Among 11 crystals that contain cadmium, we look for one with a volume per atom of 21.812 Å³ within 0.500 Å³, calculating the volume per atom with PBE in VASP 6.6.1 for one candidate at a time. We start from the known mean atomic mass of the candidates, listed below.

| candidate | mean atomic mass (u) |
|---|---|
| Zn3CdSeS3 (Amm2) | 60.5 |
| La2CdPb (Amm2) | 149.4 |
| MgZn2CdS4 (P3m1) | 49.5 |
| CdSn4Te4S (R3m) | 113.0 |
| Cd2Sn2TeSe3 (Pmmm) | 103.3 |
| BaCdO2 (P4/mmm) | 70.4 |
| HfCdO3 (C2/m) | 67.8 |
| Zn2CdSb2P4 (P-42m) | 67.8 |
| Cd4TeSeS2 (R3m) | 90.0 |
| NbAlCd2S6 (R3) | 53.7 |
| MgCd3 (Cu3Au type) | 90.4 |

Earlier results for crystals that contain cadmium show that those with a higher mean atomic mass mostly have a larger volume per atom. This guides the choice of candidates. We begin with La2CdPb, which gives 33.371 Å³. To bring the result down, we take a crystal with a lower mean atomic mass, namely Cd4TeSeS2 at 90.0 u. Its result is 29.465 Å³. We continue with NbAlCd2S6, whose mean atomic mass is lower at 53.7 u, because the last result is too high. This yields 21.734 Å³. This crystal is the one the search looks for, so it ends here.